Calculations at the r2SCAN level in VASP 6.6.1 are used here to find at which share of S replaced by Te the mean nearest-neighbour distance of Cd3SeS2 (Cm) equals 2.601 Å, within 0.009 Å. The available settings are 0, 25, 50, 75 and 100 %, and runs at settings in between are not possible.

The search begins at 100 %, which gives 2.736 Å. Starting from an end setting gave a result that is too high. The search therefore proceeds in the one direction left open, to 75 %, where the result is 2.671 Å.

Using a straight line through the two latest results gives about 48 %, and the run at 50 %, the nearest setting, gives 2.631 Å. Following a linear estimate from the last two results, the target lies near 31 %, so the next run is at 25 %. It gives 2.603 Å. With this result inside the tolerance, no further runs are needed.